The question is which of 9 crystals that contain tantalum has a volume per atom of 17.4 Å³, within 0.1 Å³. I calculated the volume per atom one candidate at a time with r2SCAN+rVV10 in the unnamed code.

For each candidate I already had the mean atomic mass, shown in this table.

| candidate | mean atomic mass (u) |
|---|---|
| TaSi2C3 (P3m1) | 45.53 |
| Ba2TaGaO6 (Fm-3m) | 62.13 |
| ScTaO4 (Pnc2) | 48.32 |
| TaO (Pm-3m) | 98.47 |
| Ta8Nb2Si5 (C2/m) | 118.26 |
| TaAlO4 (Pc) | 45.32 |
| Ti3TaMn4 (Pmmm) | 68.04 |
| YTaO4 (P2/c) | 55.64 |
| YTaO4 (C2/c) | 55.64 |

In earlier results for crystals that contain tantalum, the ones with a higher mean atomic mass mostly had a larger volume per atom, which is what I used here.

I began with TaO. Its volume per atom comes out at 12.3 Å³.

The value is too low, so Ta8Nb2Si5 is tried next for its higher mean atomic mass of 118.26 u. It gives 17.4 Å³.

So this crystal is the answer, after two runs.